Biaxial strain in the (100) plane as a control on the volume per atom of LiSb2 (Cmcm)

The task: find the biaxial strain in the (100) plane at which LiSb2 (Cmcm) has a volume per atom of 25.109 Å³, within 0.030 Å³. We calculate with PBEsol in CP2K. Runs are available at -0.75, 0, +0.75 and +1.5 % and at no other setting, so the answer must be one of these.

Our first setting is 0 %. It gives 24.698 Å³. The value so far is too low. Since stretching a crystal usually gives it more volume, we move to +1.5 %, which gives 25.108 Å³. With this value inside the tolerance, the search is complete after two runs.